Selecting a crystal by Young's modulus from crystals that contain platinum

The goal is a Young's modulus of 192 GPa, with a tolerance of 8 GPa. We go through 11 crystals that contain platinum one at a time and calculate the Young's modulus with MACE-MPA-0 in MACE 0.3.16. The table below collects the volume per atom of the candidates from earlier calculations.

| candidate | structure | volume per atom (Å³) |
|---|---|---|
| ScNi2Pt3 | Cmmm | 15.8 |
| MnFeNi5Pt | Pmmm | 12.0 |
| Y2Pt2SbAs | R3m | 23.0 |
| Pt8Si7Ge | Cm | 15.4 |
| Pd3Pt2 | Immm | 15.4 |
| TaPtSi | half-Heusler | 17.6 |
| VCrPt4 | C2/m | 14.7 |
| CoCu2Pt | P4mm | 12.8 |
| Zr2Pt2Si3Ge | Pm | 16.6 |
| CsPt2S3 | R-3m | 27.6 |
| Hf4PtSi3 | Pm | 17.6 |

For crystals that contain platinum, earlier results indicate that the volume per atom and the Young's modulus mostly move in opposite directions. The search therefore picks candidates by their volume per atom.

We start with Pd3Pt2, which gives 157 GPa. Too low, so we turn to CoCu2Pt, whose volume per atom of 12.8 Å³ is smaller. It gives 189 GPa. With this result, the crystal matches the target, and the search finishes.